Using VASP 6.6.1 with PBEsol, we determined which strain along [100] under uniaxial stress brings the density of ScInCu2O4 (P2/m) to 5.588 g/cm³, allowing a deviation of 0.008 g/cm³. Runs are available at -4.5, -3, -1.5 and 0 % and at no other settings.

A calculation at 0 % gives a value of 5.521 g/cm³. The value obtained so far is too low. Since stretching a crystal usually lowers its density, the next run was made at −3 %, which gives 5.604 g/cm³. The target therefore lies between the results at −3 % and 0 %, so −1.5 %, which lies between them, was tried next. It gives 5.563 g/cm³. Although the target of 5.588 g/cm³ is bracketed by the results for the adjacent settings −3 % and −1.5 %, both lie outside the tolerance. Of the two, −3 % gives the closer value, 5.604 g/cm³. Linear interpolation suggests that the target would be reached at roughly −2.4 %.